This search addresses the pressure at which Sb (Pm-3m) attains a volume per atom of 29.03 Å³ (tolerance 0.05 Å³), using UPET at the PET-OMat-S level. Runs could be performed at 0, 0.5, 1, 1.5 and 2 GPa only.

A value of 29.74 Å³ results from the initial calculation at 0 GPa.

The value obtained so far was too high. Since pressure lowers the volume per atom, the search was moved to 1 GPa, where 29.06 Å³ was obtained. This result is within the tolerance, so the search was concluded.